Tuning the pressure of InP (zinc blende) by isotropic strain

The aim is to find the isotropic strain at which InP (zinc blende) has a pressure of 9.9 GPa, within 0.6 GPa. Method: PBE in the unnamed plane-wave code. Runs are possible only at the following settings: -4.11, -2.32, +0.67 and +0.69 %.

At +0.67 % the result is -1.1 GPa. The value so far is too low. Since compressing the lattice raises the pressure, the next setting is -2.32 %. It gives 4.9 GPa. A straight line through the last two runs reaches the target at about -4.812 %. The nearest available setting is -4.11 %, which gives 10.0 GPa. -4.11 % gives 10.0 GPa. That meets the target, after three runs.